# Adjusting share of Cr replaced by Mo to obtain a given density for Cr (bcc)

At which share of Cr replaced by Mo does the density of Cr (bcc) reach 8.556 g/cm³, within 0.100 g/cm³? Calculations with PBEsol in VASP are used to answer this. Calculations are available at 0, 25, 50, 75 and 100 % and at no other settings.

The first run, at 75 %, gives 9.823 g/cm³. Because one result cannot indicate the direction, and this one lies above the target, a second point at 50 % is calculated. It comes out at 9.243 g/cm³. According to a straight line through the two most recent results, the target lies at about 20 %. Since the nearest setting available is 25 %, the next run is made there and gives 8.546 g/cm³. Since this falls within the tolerance, the search is complete.

In the table below, the runs are listed once more, in the order in which they were performed.

```
share replaced (%)  density (g/cm³)
75                            9.823
50                            9.243
25                            8.546
```